**Matching a wanted substitution energy across silicon-doped crystals**

Among 12 silicon-doped crystals, the aim is to find a crystal with a substitution energy of −3.57 eV, within 0.20 eV. Each candidate is calculated in turn, using MACE-MPA-0 in MACE.

Earlier calculations already provide the change in volume per atom for every candidate, and these values are collected in the following table.

```
candidate      crystal structure                      defect  change in volume (%)
AlPt3                 Cu3Au type  Si-doped, cell of 32 atoms                  −0.3
Y2PCl3                    P4/mmm  Si-doped, cell of 24 atoms                   0.9
InAlN2                       R3m  Si-doped, cell of 28 atoms                  −3.7
Al2PN                       P3m1  Si-doped, cell of 36 atoms                  −0.1
ScInCu2O4                   P2/m  Si-doped, cell of 32 atoms                  −5.1
Al2In2SbAs3                  R3m  Si-doped, cell of 32 atoms                  −1.6
Al2Ga3InSb6                 P31m  Si-doped, cell of 36 atoms                  −0.3
Al5GaAs2N4                  P3m1  Si-doped, cell of 48 atoms                   3.3
Al4Ga2Sb3As2P                 Pm  Si-doped, cell of 24 atoms                  −0.8
AlB2AsP2                    Imm2  Si-doped, cell of 30 atoms                  −0.8
Al3GaO6                       Cm  Si-doped, cell of 30 atoms                  −0.8
ZrGeO4                    I4_1/a  Si-doped, cell of 24 atoms                  −1.3
```

Since, among silicon-doped crystals, the substitution energy has mostly been higher where the change in volume per atom is larger, the workflow takes this into account when choosing the next candidate. Beginning with Si-doped Y2PCl3, the workflow obtains a substitution energy of 2.09 eV. With the last result too high, Si-doped InAlN2 is chosen next for its smaller change in volume per atom of −3.7 %. Its calculation gives −3.66 eV. Since the result lies within the tolerance around the target of −3.57 eV, this crystal is the one sought, and the search is complete.